This search targets a linear thermal expansion coefficient at 300 K of 4.0 ×10⁻⁶/K, within 0.1 ×10⁻⁶/K, for InP (zinc blende). The variable is the share of In replaced by Al, and PET-OMAD-S calculations in UPET supply each value. We restrict the runs to 0, 25, 50, 75 and 100 %, and no intermediate settings are computed.

The first run, at 25 %, gives 3.7 ×10⁻⁶/K. The first value is too low, but the way up is not yet clear. A run at 0 % gives 4.0 ×10⁻⁶/K. This meets the target of 4.0 ×10⁻⁶/K within the tolerance, so no further runs are needed.